LiNbO3 (R3c): setting the minimum optical phonon frequency by pressure

This brief seeks the pressure that brings the minimum optical phonon frequency of LiNbO3 (R3c) to 154.16 cm⁻¹ within 0.60 cm⁻¹, using PBEsol in Quantum ESPRESSO 7.5. The available settings are limited to 0, 1.5, 3 and 6 GPa.

First run: 148.24 cm⁻¹ at 0 GPa. An extreme setting was tried first and gave too low a value. The remaining options all lie on one side, so 1.5 GPa comes next: 151.33 cm⁻¹. From the last two runs, a linear estimate places the target at roughly 2.9 GPa. The run at 3 GPa, the nearest setting, yields 154.14 cm⁻¹. The run at 3 GPa gives 154.14 cm⁻¹, which meets the target of 154.16 cm⁻¹.